Screening crystals that contain oxygen for a given band gap

Which of 11 crystals that contain oxygen has a band gap of 3.173 eV, within 0.200 eV? The band gap is calculated with revPBE+D3(BJ) in CP2K, one candidate at a time. We already know the mean atomic mass of every candidate. The values are listed here.

```
candidate                  mean atomic mass (u)
Ba3Ca3InBiO2 (P-4m2)                       88.8
GeSnS2O2 (Cmmm)                            47.9
Ca5CdO6 (P2/m)                             34.1
RbNaI2O8 (R-3m)                            40.9
SiO2 (I4_1/amd)                            20.0
Ba2CaPbO (P4/mmm)                         107.6
PbO (Pbcm)                                111.6
LaAlO3 (cubic perovskite)                  42.8
CO2 (Ima2)                                 14.7
SrHg2SnO5 (P3m1)                           76.4
Ba3PbO (Pm-3m)                            127.0
```

The choice follows a trend seen in earlier results for crystals that contain oxygen. Those with a higher mean atomic mass mostly have a smaller band gap.

First comes Ba3PbO. Its result is 0.000 eV. This is too low. So a crystal with a lower mean atomic mass is next: SrHg2SnO5, with a mean atomic mass of 76.4 u. It gives 0.000 eV. The result is too low. We turn to a lower mean atomic mass and choose Ca5CdO6 (34.1 u). It yields 3.069 eV. The crystal matches the target within the tolerance. The search ends.